The task was to find a crystal with a Debye temperature of 514.1 K, within 20.0 K, among 12 crystals of space group I-42m. Calculations used PET-OMat-S in UPET, one crystal after another. Earlier calculations gave the volume per atom of each candidate. The table lists them.

| candidate | volume per atom (Å³) |
|---|---|
| CaCu2GeSe4 | 24.61 |
| LiAg2PS4 | 21.64 |
| Ag2HgSiTe4 | 32.53 |
| GaAgHg2Te4 | 34.27 |
| ZnGa2SnN4 | 12.81 |
| AlGaIn10N12 | 15.19 |
| Li2CdGeTe4 | 31.93 |
| Li2FeSiO4 | 10.68 |
| Be3CoO4 | 8.15 |
| Na4Zn3HgAs4 | 21.93 |
| GaAgHg2S4 | 24.49 |
| GaAgHg2Se4 | 28.25 |

The choice followed earlier results for crystals of space group I-42m. In these, the Debye temperature was mostly lower where the volume per atom was larger. Ag2HgSiTe4 was calculated first. The Debye temperature was 156.9 K. Too low. The next candidate needed a smaller volume per atom. AlGaIn10N12 had 15.19 Å³ and gave 412.6 K. A linear estimate placed the target at a volume per atom of about 8.31 Å³. Among the remaining crystals, Be3CoO4 was closest at 8.15 Å³. It came out at 830.5 K. Fitting a straight line to the last two results gave a volume per atom of about 13.48 Å³. The next run was on ZnGa2SnN4, with 12.81 Å³. The value was 522.7 K. That was within the tolerance, so this crystal was the one sought. No more crystals were tried.